# Which of the crystals that contain fluorine meets the maximum zone-centre phonon frequency without LO shift requirement

We search 9 crystals that contain fluorine for a maximum zone-centre phonon frequency without LO shift of 261 cm⁻¹ within 7 cm⁻¹, running PBEsol in the unnamed plane-wave code on one candidate after another.

Earlier calculations supply the mean nearest-neighbour distance for every candidate. The table collects these values.

| candidate | structure | mean nearest-neighbour distance (Å) |
|---|---|---|
| ThK2F6 | P-62m | 2.40 |
| CaCdBiF | P4/nmm | 2.69 |
| CsCaF3 | cubic perovskite | 2.43 |
| BaF2 | P-62m | 2.64 |
| ThRb2F6 | P-62m | 2.43 |
| Cs2LiLaF6 | Fm-3m | 2.37 |
| NaLi2F3 | Immm | 2.02 |
| CsBe2BO3F2 | R32 | 1.62 |
| PbBrF | P4/nmm | 2.75 |

Earlier results for crystals that contain fluorine show that a larger mean nearest-neighbour distance mostly goes with a lower maximum zone-centre phonon frequency without LO shift. This guides the choice of the next candidate. First, CsCaF3 yields 359 cm⁻¹. To bring the value down, we pick a crystal with a larger mean nearest-neighbour distance, BaF2 at 2.64 Å. It gives 346 cm⁻¹. The result exceeds the target. We move to a larger mean nearest-neighbour distance and take PbBrF (2.75 Å), which yields 262 cm⁻¹. This crystal meets the target of 261 cm⁻¹, so the search ends after three runs.